Among 8 crystals of three elements, we look for one with an effective hole mass of 0.650 mₑ, within 0.050 mₑ. Each candidate is calculated in turn with PBEsol in GPAW. All structures were taken after a relaxation with HSE06.

Previous calculations supply the following values of band gap:

```
candidate  structure  band gap (eV)
B2AsP          P-4m2            0.9
AuSbTe          C2/c            0.4
SrB2C2        I4/mcm            0.3
InAsO3           R3m            2.4
GaAsO3           R3m            2.3
BeGeN2         I-42d            3.2
Bi2SeO2       I4/mmm            0.4
B2SbAs         P-4m2            0.5
```

Within crystals of three elements, earlier results link a larger band gap to a larger effective hole mass in most cases. This points the search to the next candidate. The first candidate is GaAsO3, with an effective hole mass of 1.566 mₑ. To lower the result, we choose B2SbAs, whose band gap of 0.5 eV is smaller. The calculation gives 0.233 mₑ. The last two results, joined by a straight line, reach the target at a band gap of about 1.1 eV. Next comes B2AsP, the closest left at 0.9 eV, which gives 0.260 mₑ. No crystal meeting the condition was found in three runs. Taken together with the guiding rule, the results narrow the wanted band gap to the interval between 0.9 eV and 2.3 eV. The untried candidates all lie outside it, so the search ends. The closest value obtained was 0.260 mₑ, for B2AsP.